### Finding a crystal with a given Drude plasma energy among crystals of two elements

Which of 14 crystals of two elements has a Drude plasma energy of 5.6 eV, within 0.2 eV? To answer this, the Drude plasma energy was calculated for one candidate at a time with PBE in VASP.

Each candidate's Fermi velocity has been obtained in earlier calculations. The values are summarised in the following table.

```
candidate           mean Fermi velocity (×10⁵ m/s)
AgMo3 (Cu3Au type)                            6.14
Ni3Cu (I4/mmm)                                2.11
FeNi3 (P-6m2)                                 2.50
LiAu3 (Cu3Au type)                            8.35
Co3Rh (Cu3Au type)                            2.82
TiMo3 (Cmmm)                                  4.27
WSi (WC type)                                 4.87
YBi (rock salt)                               6.94
Cu2Pt (I4/mmm)                                7.74
CdAg (WC type)                               12.53
VPd3 (I4/mmm)                                 2.85
Ni3Pd (Pmmm)                                  2.14
MgAg3 (Cu3Au type)                           12.02
CoCu (NiAs type)                              3.18
```

In earlier results for crystals of two elements, a higher Fermi velocity usually came with a higher Drude plasma energy. Candidates were selected with this in mind.

The first candidate is AgMo3, with a calculated Drude plasma energy of 6.6 eV. The value lies above the target. The search therefore moves to TiMo3, whose Fermi velocity of 4.27 ×10⁵ m/s is lower, and obtains 6.4 eV. Too high. A crystal with a lower Fermi velocity is chosen, FeNi3 (2.50 ×10⁵ m/s), and gives 5.6 eV. Because this result lies within the tolerance, this crystal is the one sought, identified after three runs.